**Locating the pressure that yields a desired volume per atom for MgZnO2 (P3m1)**

The aim is a volume per atom of 11.1 Å³ (tolerance 0.1 Å³) for MgZnO2 (P3m1), to be reached by varying the pressure. Calculations use PBE in VASP. Calculations are available only at 0, 5, 10 and 15 GPa.

At 10 GPa, the initial calculation yields 11.4 Å³. 15 GPa is chosen next because the value is too high and pressure lowers the volume per atom. This run gives 11.1 Å³. No further adjustment is required, as this result meets the tolerance.